**Search over pressure for a target density of LiBC (P6_3/mmc)**

Target: density of LiBC (P6_3/mmc) equal to 2.279 g/cm³, within 0.009 g/cm³. The pressure needed is found from r2SCAN calculations in VASP 6.6.1. No settings other than 0, 3, 6 and 12 GPa can be run.

Run 1, at 0 GPa: 2.172 g/cm³. Because pressure raises the density, and the value obtained so far is too low, the search was moved to 6 GPa. This run gave 2.280 g/cm³. The result lies within the tolerance of the target, so the search was ended after two runs. The interpolated setting for 2.279 g/cm³ is about 5.94 GPa.